**Sr2TiNbO6 (P4/mmm): finding the strain along [001] under uniaxial stress that gives the wanted mean nearest-neighbour distance**

The task: find the strain along [001] under uniaxial stress at which Sr2TiNbO6 (P4/mmm) has a mean nearest-neighbour distance of 2.155 Å, within 0.001 Å. We use MACE-MPA-0 in MACE for each run. Pick from -1.6, -0.8, 0, +0.8 and +1.6 %. Those are the only settings we can run.

We start at 0 %. The result is 2.146 Å. The last value was too low. Since stretching a crystal usually moves its atoms apart, the right move is toward +0.8 %. The result there is 2.151 Å.

Using a straight line through the last two runs, we expect the target near +1.44 %. The closest setting is +1.6 %, and it gives 2.155 Å. Good, that is within the tolerance. No more runs are needed.